**Dependence of the band gap of Al2GaN3 (I4/mmm) on biaxial strain in the (100) plane**

At which biaxial strain in the (100) plane does the band gap of Al2GaN3 (I4/mmm) come to 2.585 eV, within a tolerance of 0.020 eV? This is established through calculations with LDA using CP2K. For this purpose, computations are limited to the values -2.25, -1.5, -0.75 and 0 %.

The starting point is 0 %, which gives 2.458 eV.

The search began at the edge of the range of settings, where the computed value proved too low. All remaining candidates lie on a single side, and among them -1.5 % is examined next, with a result of 2.698 eV.

According to a linear estimate from the last two runs, the target lies at about -0.79 %. The calculation is carried out at -0.75 %, the nearest available setting, and produces 2.577 eV.

The result is therefore close enough to the target of 2.585 eV, and the search ends after three runs.